**Screening films with (001) faces by ionisation energy**

This memo tracks a search through 15 films with (001) faces for an ionisation energy of 4.3 eV, within 0.1 eV. Each candidate is run separately with PBE in VASP 6.6.1.

We already have the mean nearest-neighbour distance of every candidate from earlier calculations. The table sums it up.

| candidate | crystal structure | film | mean nearest-neighbour distance (Å) |
|---|---|---|---|
| Si5S2O8(001) | – | 9 Å, S at the surface | 1.67 |
| Ba2PbO4(001) | I4/mmm | 6.7 Å | 2.38 |
| Pb3Se2S(001) | Immm | 19.6 Å | 2.96 |
| Na4IrO4(001) | I4/m | 4.8 Å | 2.09 |
| TaNO(001) | P2_1/c | 5.1 Å | 1.93 |
| SnTe(001) | rock salt | 9.6 Å | 3.10 |
| GeO2(001) | – | 11 Å, O at the surface | 1.74 |
| NaBiO2(001) | C2/c | 9.6 Å | 2.19 |
| BaWO4(001) | I4_1/a | 12.9 Å | 1.97 |
| NaLuO2(001) | I4_1/amd | 10.1 Å | 2.21 |
| Sc2AlN3(001) | C2/m | 11.8 Å | 2.08 |
| SrZrO3(001) | Pnma | 5.8 Å | 2.10 |
| KI(001) | rock salt | 18.0 Å | 3.57 |
| PbS(001) | rock salt | 8.8 Å | 2.90 |
| Al4GeO8(001) | C2/m | 7.6 Å | 1.80 |

The choice is guided by earlier results for films with (001) faces, where a larger mean nearest-neighbour distance usually came with a lower ionisation energy. We start with BaWO4(001). Its ionisation energy is 6.9 eV. Since the value is too high, we try Pb3Se2S(001), which has a larger mean nearest-neighbour distance of 2.96 Å. Result: 4.5 eV. A linear estimate from the last two points lands at about 3.04 Å for mean nearest-neighbour distance. The closest remaining candidate is SnTe(001) (3.10 Å), which gives 4.2 eV. The search is done, since this crystal is the match. Total: three runs.